Task: find which of 8 crystals of space group Pm-3m that contain chlorine has a bulk modulus of 34 GPa, within 1 GPa. Bulk modulus is calculated one candidate at a time with PET-MAD-S 1.6 in UPET 0.3.1.

Earlier calculations provide the following volumes per atom for the candidates.

```
candidate  volume per atom (Å³)
Cs3KCl4                    40.5
Li4BrCl3                   17.7
Ca3AsCl3                   27.1
Li4Br3Cl                   19.5
CsK3Cl4                    34.9
Ca3SbCl3                   30.0
Cu4Br3Cl                   18.4
Ca3PCl3                    26.3
```

Earlier results for crystals of space group Pm-3m that contain chlorine mostly pair a larger volume per atom with a lower bulk modulus. The next candidate is chosen on that basis. First run: Ca3AsCl3, giving 39 GPa. To bring the value down, Ca3SbCl3 (volume per atom 30.0 Å³, so larger) is tried: 34 GPa. With this result inside the tolerance, this crystal is the answer. The search ends.